### Determination of the strain along [0001] under uniaxial stress at which TaCr3Si4 (R3) attains a target density

The aim was to find the strain along [0001] under uniaxial stress for which the density of TaCr3Si4 (R3) equals 7.21 g/cm³ to within 0.01 g/cm³. To this end, PBEsol calculations were run with VASP 6.6.1. For this search, computations are limited to the settings 0, +1, +2 and +3 %.

The starting point was 0 %, for which 7.27 g/cm³ was found.

So far the result is too high. It is known that stretching a crystal usually lowers its density. Accordingly, +1 % is chosen as the next setting, and 7.24 g/cm³ is obtained.

Drawing a straight line through the last two points yields about +2.0 % for the target. The next run was therefore performed at +2 %, giving 7.21 g/cm³.

The tolerance is met, and the search is concluded with three runs in total.